# Selecting, from crystals that contain aluminium, a crystal of given minimum direct gap

The aim is to identify which of 14 crystals that contain aluminium has a minimum direct gap of 0.839 eV, to within 0.080 eV. The minimum direct gap is calculated with WC in PySCF 2.15.1, one candidate at a time. Prior to these calculations, the crystal structures were relaxed with r2SCAN.

The following table lists the known mean atomic mass of each candidate.

```
candidate	structure	mean atomic mass (u)
AlInAsP	R3m	62
Al2GaAsP2	P3m1	43
Al3InAs4	P-43m	62
Al2InAsP2	P3m1	51
Al2BAsP2	P3m1	34
GaAlSb2	P3m1	85
AlP	zinc blende	29
ZnAlInTe2S2	C2	75
Al2SbP	R3m	52
AlP	wurtzite	29
AlInAsP	Cm	62
Al2SbAs	R3m	63
Al2InAs3	P3m1	66
Al3SbAs2	P3m1	59
```

As earlier results for crystals that contain aluminium show, those with a higher mean atomic mass mostly have a smaller minimum direct gap, and this relationship informs the order in which candidates are examined.

1. The search begins with AlP (zinc blende), for which the calculation gives 3.127 eV.
2. The result is above the target, which points to a crystal with a higher mean atomic mass. For Al2InAs3, with a mean atomic mass of 66 u, the value obtained is 0.771 eV.

The deviation from the target lies within the tolerance. This crystal is accordingly the one sought, found after two runs.